The target is a maximum zone-centre phonon frequency without LO shift of 224 cm⁻¹, within 30 cm⁻¹, and the candidates are 11 crystals of three elements. Calculations with PBE in VASP are run for one candidate after another. The following table gives the volume per atom of the candidates, as obtained in earlier calculations.

| candidate | volume per atom (Å³) |
|---|---|
| NbSiAs (P4/nmm) | 16.3 |
| MgZn3Te4 (Pmm2) | 30.8 |
| Cd2Sn3O8 (C2/m) | 14.3 |
| ZnGeO2 (Cmmm) | 15.5 |
| K2PtH6 (Fm-3m) | 15.4 |
| ScPdSb (half-Heusler) | 21.6 |
| LuScO3 (R32) | 13.0 |
| Na2CdSi (F-43m) | 21.2 |
| TiAl2Ni (P3m1) | 14.7 |
| ZnSiN2 (R3m) | 10.8 |
| YAgO2 (R-3m) | 14.6 |

In earlier results for crystals of three elements, the maximum zone-centre phonon frequency without LO shift mostly falls as the volume per atom rises, so that a larger volume per atom goes with a lower maximum zone-centre phonon frequency without LO shift. The candidates are chosen accordingly.

1. Starting with NbSiAs, the calculated maximum zone-centre phonon frequency without LO shift is 405 cm⁻¹.
2. The result is above the target. The search therefore moves to a crystal with a larger volume per atom, Na2CdSi (21.2 Å³), which gives 201 cm⁻¹.

The search is complete after two runs, because this crystal matches the target within the tolerance.